**Picking one of the crystals of four elements by its effective hole mass**

Our candidates are 9 crystals of four elements. The goal is an effective hole mass of 0.212 mₑ, within 0.020 mₑ. Each calculation uses r2SCAN+D3(BJ) in the unnamed plane-wave code and covers one crystal.

Here is the minimum direct gap of each candidate, as found in earlier calculations.

| candidate | minimum direct gap (eV) |
|---|---|
| AlGa2In3N6 (Cm) | 1.09 |
| Zn2GeSnAs4 (I-4) | 0.57 |
| Al4TeSeS2 (P3m1) | 1.76 |
| Ga4TeSeS2 (P3m1) | 0.85 |
| AlGaIn4P6 (Cm) | 1.50 |
| KZr2BiO6 (C2/m) | 3.60 |
| SeC2S2N2 (Pnma) | 2.59 |
| In4TeSeS2 (P3m1) | 0.62 |
| ZrTiSe2S2 (P3m1) | 0.44 |

Earlier results give us a rule of thumb for crystals of four elements. When the minimum direct gap is larger, the effective hole mass is mostly larger too. This guides which candidate we try.

First up is AlGa2In3N6, with an effective hole mass of 0.369 mₑ. This is too high, so we go to a crystal with a smaller minimum direct gap. That is Ga4TeSeS2, with 0.85 eV. Its result is 0.272 mₑ. Draw a straight line through the last two results. It reaches the target near a minimum direct gap of 0.70 eV. The closest remaining candidate is In4TeSeS2 (0.62 eV), and it gives 0.358 mₑ. In4TeSeS2 moved us away from the target. The minimum direct gap alone does not decide the result. The search continues. We are above the target. So we look for a smaller minimum direct gap. ZrTiSe2S2, at 0.44 eV, gives 0.202 mₑ. So the search ends here, after four runs. This is the crystal we wanted.